**Finding the number of layers that gives ZrS2 (CdI2 type) a set ionisation energy**

The task: find the number of layers that gives ZrS2 (CdI2 type) an ionisation energy of 6.919 eV, within 0.003 eV. We calculate with HSE06@PBE in GPAW. All structures are first relaxed with PBE+D3(BJ). Only then do we compute the values. We restrict the search to the settings we can compute, which are 1, 2, 3 and 4 layers.

The first run, at 4 layers, gives 6.815 eV.

With the first run placed at the extreme end of the range and its result too low, the search could only move in one direction. 3 layers was therefore tried next, giving 6.911 eV.

The change helps, but too little. The next run goes further, to 2 layers, and yields 6.919 eV.

This is close enough. We end the search here.

Here are all the runs in order.

| layers | ionisation energy (eV) |
|---|---|
| 4 | 6.815 |
| 3 | 6.911 |
| 2 | 6.919 |